# Screening crystals of space group I-4m2 for a prescribed formation energy

Among 9 crystals of space group I-4m2, we look for one with a formation energy of -2.83 eV/atom within 0.10 eV/atom. The formation energy is calculated for one candidate at a time with LDA in VASP 6.6.1.

The table below gives the volume per atom of each candidate. All values come from earlier calculations.

| candidate | volume per atom (Å³) |
|---|---|
| RbMg2AsSe | 30.72 |
| LuScTa2O8 | 13.14 |
| Zn5TeS4 | 20.19 |
| CaMoTe2Cl | 27.19 |
| Zn4CdS5 | 19.65 |
| InB2Sb2As | 21.05 |
| LaGa3Cu | 17.98 |
| GeBiSbSe4 | 25.77 |
| AlIn2Bi2P | 30.78 |

Earlier results are available for crystals of space group I-4m2. They show that the formation energy mostly rises with the volume per atom, so a larger volume per atom points to a higher formation energy. This guides the selection. The first candidate is GeBiSbSe4, with a formation energy of -0.18 eV/atom. The value lies above the target. The next choice is LuScTa2O8, with a smaller volume per atom of 13.14 Å³. It gives -3.37 eV/atom. Too low a result calls for a larger volume per atom. The candidate LaGa3Cu, at 17.98 Å³, gives -0.56 eV/atom. The search ended without a match after three runs. Based on the results so far and the search rule, the sought crystal should have a volume per atom between 13.14 Å³ and 17.98 Å³. None of the untried candidates falls in this range. The closest result was that of LuScTa2O8, with -3.37 eV/atom.